You want to know what thickness of a film with (100) faces brings the mean nearest-neighbour distance of TeO3 (Pnma) to 1.910 Å, give or take 0.002 Å. I find out with SevenNet-l3i5 in SevenNet. I can run the calculations at 5.3, 7.9, 10.6 and 13.2 Å and at no other settings.

The first result, at 5.3 Å, is 1.878 Å. A value below the target came from the very first run, which used an extreme setting. Only the settings on the opposite side are left, and 10.6 Å is tried next, giving 1.909 Å. This meets the target 1.910 Å within the tolerance, so no further runs are needed.